The task is to pick from 14 crystals that contain chlorine one whose effective electron mass is 0.417 mₑ, to within 0.030 mₑ. I run LDA calculations in VASP for one candidate after another.

From earlier calculations, the candidates have the following minimum direct gaps.

```
candidate          structure  minimum direct gap (eV)
NaLi5Cl6                C2/m                    6.169
Na2CaH2Cl2            P4/mmm                    2.220
K2LiBiCl6             P4/mmm                    1.352
KTlTeCl6            P4_2/mmc                    2.385
NaCdCl3     cubic perovskite                    2.695
Li6ZnCl8               Fm-3m                    4.289
Li6CdCl8               Fm-3m                    4.004
Rb2LiBiCl6            P4/mmm                    1.337
Cu5AgCl6                P3m1                    0.367
CaLi6Cl8               Fm-3m                    5.971
BaCl2               fluorite                    5.289
Li5AgCl6                C2/m                    3.555
Cs4BrCl3                Pmmm                    4.565
Cs2LiBiCl6            P4/mmm                    1.245
```

Among crystals that contain chlorine, a larger minimum direct gap has mostly gone with a larger effective electron mass in earlier results, and this guides my choice.

First I calculate CaLi6Cl8: 1.230 mₑ. The result is above the target. Next I try Cu5AgCl6, whose minimum direct gap is smaller (0.367 eV), and obtain 0.203 mₑ. A straight line through the last two results puts the target at a minimum direct gap of about 1.535 eV. Of the crystals left, K2LiBiCl6 comes nearest (1.352 eV), and it gives 0.187 mₑ. Contrary to the rule of thumb, K2LiBiCl6 brings me further from the target. I note that the minimum direct gap is not all that counts and carry on. Since that falls short, I pick NaCdCl3, with the larger minimum direct gap of 2.695 eV. Its result is 0.241 mₑ. Too low. I move to a larger minimum direct gap and choose Li6CdCl8 (4.004 eV), which gives 0.423 mₑ. This crystal is the answer, and I need no further candidates.